The task is to find the shear strain between [0001] and [11-20] at which the minimum direct gap of CdSe (wurtzite) reaches 0.42 eV, within 0.01 eV. This is answered by calculations with rev-vdW-DF2 in VASP. The crystal structures had been relaxed with HSE06 before these calculations. The settings for which runs can be made are limited to 0, +2.25, +4.5 and +6.75 %. Values between or beyond these cannot be calculated.

The search begins at 0 %, where the result is 0.44 eV.

The first run, at the extreme setting, gave a value that was too high, which leaves only one direction open. The run at +2.25 % comes next and yields 0.42 eV. The result agrees with the target of 0.42 eV within the tolerance, so the search is complete after two runs.